Goal for MgZn4O5 (I-4m2): find the biaxial strain in the (110) plane that gives a band gap of 1.103 eV, to within 0.007 eV. Runs are done in SIESTA 5.4.2 at the WC level. Before these calculations, all structures had been relaxed using PBEsol. We can set up runs at 0, +1, +2 and +3 % and at no other setting.

Starting at 0 %, the calculation gives 1.157 eV.

First run used the outermost setting, and the value was too high. That leaves settings on one side only. Next: +1 %, which gives 1.102 eV. Target reached, and the search ends after two runs.